The question is which strain along [010] under uniaxial stress brings the band gap of AlInS3 (Cm) to 0.92 eV, within 0.01 eV. Calculations with LDA in FLEUR MaX-R8.1 answer it. The structures were relaxed beforehand with PBE+D3(BJ). The set of possible settings is limited to -3, -2, -1 and 0 %.

At 0 %, the first result is 0.97 eV. The first setting lay at the edge of the range. The resulting value was too high. The search could only continue in one direction. It continued with −2 %. The value there is 0.81 eV. Fitting a straight line to the last two points puts the target at about −0.6 %. The run at −1 %, the nearest option, gives 0.90 eV. The search ends without a match. The target of 0.92 eV lies between the results for −1 % and 0 %. Both results fall outside the tolerance. −1 % comes closest, with 0.90 eV. Linear interpolation puts the target at about −0.7 %.